# Targeting a specified density in Cu (fcc) through control of strain along [111] under uniaxial stress

At what strain along [111] under uniaxial stress does Cu (fcc) attain a density of 8.911 g/cm³, to within 0.007 g/cm³? Calculations with PET-OMat-S in UPET are used to answer this. Calculations are available only at the following settings: 0, +1, +2 and +3 %.

The first run, at 0 %, gives 8.956 g/cm³. So far the value is too high. It is known that stretching a crystal usually lowers its density. The search therefore moves to +2 %, and the result is 8.869 g/cm³.

A linear estimate from the two latest runs gives approximately +1.0 %. The nearest available setting is +1 %, where the result is 8.914 g/cm³. This agrees with the target of 8.911 g/cm³ within the tolerance, and the search ends after three runs.